# Screening films with (001) faces by electron affinity

Which of these 8 films with (001) faces reaches an electron affinity of 1.5 eV, to within 0.1 eV? To find out, we run r2SCAN+D4 calculations in VASP, one crystal after another. The geometries going into these calculations come from a prior relaxation with r2SCAN. Each candidate's band gap is known from previous calculations and is listed below.

```
candidate       crystal structure    film  band gap (eV)
LiInSi2O6(001)               C2/c   5.1 Å            1.8
NaHS(001)                  P2_1/m  11.6 Å            4.0
NaMgSb(001)                P4/nmm   7.6 Å            1.8
BaCeO3(001)                  Pnma  12.4 Å            2.3
CsI(001)                rock salt  15.6 Å            4.5
InAs(001)                    Pa-3  11.1 Å            0.6
YbTe(001)               rock salt  12.5 Å            1.9
MgH2(001)                  rutile   9.0 Å            4.0
```

Earlier results for films with (001) faces show that those with a larger band gap mostly have a smaller electron affinity. This guides which candidate to try next. Our first calculation is for InAs(001), with a result of 4.4 eV. Too high, so we pick a candidate with a larger band gap. NaHS(001) has 4.0 eV and gives 1.5 eV. This is the crystal we were looking for, and the search ends here.